One of 8 crystals that contain tin is to be found whose volume per atom is 21.1 Å³, to within 0.5 Å³. PBEsol calculations in GPAW treat one candidate at a time.

Already known for every candidate is its mean atomic mass:

| candidate | structure | mean atomic mass (u) |
|---|---|---|
| CuAg2Sn | Pmn2_1 | 99.50 |
| Sn6C5 | C2/m | 70.21 |
| BaGaSn4 | P3m1 | 113.65 |
| Sn2TeSe | P4/mmm | 111.00 |
| ZnCd2Sn3O6 | Cm | 61.86 |
| Cs4Sn3PbBr12 | Im-3m | 102.69 |
| HfSnO4 | P-4m2 | 60.20 |
| Sn4TeSeS2 | Cmmm | 93.19 |

In earlier results for crystals that contain tin, mean atomic masses and volumes per atom mostly rise together. A higher mean atomic mass thus suggests a larger volume per atom. First candidate: Cs4Sn3PbBr12, with 38.8 Å³. Too high, so next a crystal with a lower mean atomic mass: HfSnO4, at 60.20 u. It gives 11.2 Å³. A straight line through the last two results puts the target at a mean atomic mass of about 75.44 u. Of those left, Sn6C5 (70.21 u) is nearest and gives 15.0 Å³. A linear estimate puts the target at a mean atomic mass of about 86.28 u. Sn4TeSeS2, at 93.19 u, is the nearest remaining candidate and gives 26.1 Å³. After four runs, the search ends without a match. The results so far and the rule that guided the search put the wanted mean atomic mass between 70.21 u and 93.19 u, but no untried candidate falls in that range. The closest result was that of Sn4TeSeS2, at 26.1 Å³.